For AlGa2BN4 (P-42m), the biaxial strain in the (001) plane giving an elastic constant C33 of 334.3 GPa within 2.0 GPa is sought through PBEsol calculations in Quantum ESPRESSO 7.5. We considered exclusively the values 0, +0.75, +1.5 and +2.25 %.

The first run, at +0.75 %, gives 316.1 GPa. Below target after one run, the search continues at +1.5 %, with a result of 300.1 GPa. A straight line through the last two runs reaches the target near -0.10 %. The nearest available setting, 0 %, gives 333.0 GPa. This value is within the tolerance, and the search stops here after three runs.